Using the unnamed code with PBE, candidates from 11 crystals of space group R3 are calculated one by one until one has a refractive index of 2.611 within 0.030. The minimum direct gap of each candidate is known from earlier calculations, as listed below.

```json
[
  {"candidate": "Li2ZrTeO6", "minimum direct gap (eV)": 3.2},
  {"candidate": "Sc3Al2GaN6", "minimum direct gap (eV)": 2.7},
  {"candidate": "Al3GaS6", "minimum direct gap (eV)": 2.1},
  {"candidate": "Sc3GaIn2N6", "minimum direct gap (eV)": 1.6},
  {"candidate": "Li3SI", "minimum direct gap (eV)": 3.5},
  {"candidate": "Sc2AlN3", "minimum direct gap (eV)": 2.3},
  {"candidate": "AlGa2N3", "minimum direct gap (eV)": 2.4},
  {"candidate": "Y2Sc3GaN6", "minimum direct gap (eV)": 2.1},
  {"candidate": "AlB2N3", "minimum direct gap (eV)": 5.2},
  {"candidate": "Mg2ZrTiS6", "minimum direct gap (eV)": 1.4},
  {"candidate": "K3SI", "minimum direct gap (eV)": 1.8}
]
```

For crystals of space group R3, a larger minimum direct gap has mostly gone with a lower refractive index in earlier results. The choice is guided by that.

1. The first candidate is Mg2ZrTiS6, and its refractive index comes out as 3.131.
2. That is too high, so a crystal with a larger minimum direct gap is next: Sc3Al2GaN6, whose minimum direct gap is 2.7 eV. It gives 2.469.
3. Drawing a straight line through the last two points suggests a minimum direct gap of roughly 2.4 eV, so AlGa2N3 (2.4 eV) is next. It gives 2.331.
4. This time the rule fails: AlGa2N3 moves away from the target, so more than minimum direct gap is at play. The search proceeds. Since the result falls short of the target, Sc3GaIn2N6 follows, with a smaller minimum direct gap of 1.6 eV, and yields 2.626.

This crystal is the one sought, matching 2.611. The search ends after four runs.